# Matching a wanted density of states near the Fermi level within crystals that contain boron

I searched 10 crystals that contain boron for a density of states near the Fermi level of 0.120 states/eV per atom, allowing 0.020 states/eV per atom either way, calculating one candidate at a time with revTPSS in VASP.

Here are the candidates with their mean nearest-neighbour distance, as found in earlier calculations:

| candidate | structure | mean nearest-neighbour distance (Å) |
|---|---|---|
| Sc2Ge2B | I4/mmm | 2.259 |
| TaB2 | P6/mmm | 1.998 |
| ScB2 | P6/mmm | 2.047 |
| Sc3BBi | Pm-3m | 2.522 |
| MgGaB2C2 | Pmm2 | 1.859 |
| B2SbN | P3m1 | 1.784 |
| BAs | NiAs type | 2.301 |
| LaB6 | Pm-3m | 1.848 |
| WB2 | P6/mmm | 1.963 |
| LuB6 | Pm-3m | 1.781 |

Among crystals that contain boron, the earlier calculations mostly pair a larger mean nearest-neighbour distance with a higher density of states near the Fermi level. I applied this rule only to crystals that contain boron when choosing the next candidate.

For the first candidate, Sc2Ge2B, I obtained 0.566 states/eV per atom.

The value lies above the target, so I went on to LuB6, whose mean nearest-neighbour distance is smaller (1.781 Å). It gave 0.112 states/eV per atom.

That matches the target of 0.120 states/eV per atom within the tolerance, which makes this crystal the one sought. The search took two runs.